Which of 8 crystals that contain hafnium has a mean nearest-neighbour distance of 2.36 Å, within 0.02 Å? To find out, I calculated the mean nearest-neighbour distance of the candidates one at a time with PET-OMat-S in UPET. The mean atomic mass is already known for every candidate and is listed below:

<table>
<tr><th>candidate</th><th>structure</th><th>mean atomic mass (u)</th></tr>
<tr><td>Zr2HfTiO8</td><td>Cmm2</td><td>44.73</td></tr>
<tr><td>HfNiRuSi2</td><td>I-4m2</td><td>78.88</td></tr>
<tr><td>HfCo4Ge6</td><td>I-42m</td><td>77.27</td></tr>
<tr><td>Zr2Hf2NbN5</td><td>R-3m</td><td>70.24</td></tr>
<tr><td>ZrHfTiVO8</td><td>Cmm2</td><td>41.38</td></tr>
<tr><td>HfVSi</td><td>half-Heusler</td><td>85.84</td></tr>
<tr><td>Hf3Ge3N8</td><td>Pm</td><td>61.82</td></tr>
<tr><td>HfSi3O8</td><td>Fmm2</td><td>32.56</td></tr>
</table>

In earlier results for crystals that contain hafnium, the mean atomic masses and mean nearest-neighbour distances mostly rise together, a higher mean atomic mass going with a larger mean nearest-neighbour distance. I used this when choosing among the candidates.

Starting with ZrHfTiVO8, I obtained a mean nearest-neighbour distance of 1.96 Å. The result being too low, the next candidate was Hf3Ge3N8, which has a higher mean atomic mass (61.82 u). It gave 1.92 Å. The value for Hf3Ge3N8 departed from the target rather than approaching it. The mean atomic mass therefore cannot be all that matters, but the search continued. To bring the value up, the next crystal needed a higher mean atomic mass. I took HfVSi, with 85.84 u, and the result was 2.65 Å. From a linear estimate through the last two results, a mean atomic mass of about 76.30 u would be needed. The nearest candidate left was HfCo4Ge6, at 77.27 u, giving 2.36 Å. This is the crystal I was looking for, so the search ends here.